To find a crystal among 12 crystals of space group Imm2 with a bulk modulus of 130 GPa to within 8 GPa, sequential SevenNet-l3i5 calculations were carried out in SevenNet 0.13.0.

The volume per atom of each candidate, known from earlier calculations, is listed below.

| candidate | volume per atom (Å³) |
|---|---|
| Zr3HfNbN5 | 11.895 |
| HfGa2Cu2SnO8 | 11.945 |
| Si2Ge3Sn | 24.011 |
| In8Sb6AsP | 34.405 |
| AlGa2As3 | 23.813 |
| Zn3Cu2O5 | 12.177 |
| TaNb5As2P4 | 16.775 |
| Pd3Rh5W | 14.824 |
| LiNbSO | 16.095 |
| In3As2P | 28.591 |
| AlGa2P3 | 20.806 |
| Mg2Hg3Se5 | 29.429 |

Earlier results for crystals of space group Imm2 showed that those with a larger volume per atom mostly had a lower bulk modulus. This trend guided the choice of candidates.

1. The first candidate was Mg2Hg3Se5, with a calculated bulk modulus of 42 GPa.
2. The value lay below the target, and the search moved to a smaller volume per atom. The candidate AlGa2P3, with a volume per atom of 20.806 Å³, gave 78 GPa.
3. To raise the result, we selected LiNbSO, whose volume per atom of 16.095 Å³ was smaller, and obtained 52 GPa.
4. Contrary to the guiding tendency, the result for LiNbSO moved away from the target. Factors other than the volume per atom evidently played a role, and the search continued. As the result was too low, HfGa2Cu2SnO8 followed, with a smaller volume per atom of 11.945 Å³. It gave 153 GPa.
5. A straight line through the last two results placed the target at a volume per atom of about 12.890 Å³. Of the remaining candidates, Zn3Cu2O5 came closest, with 12.177 Å³, and gave 125 GPa.

The result met the target of 130 GPa within the tolerance, and this crystal was taken as the one sought.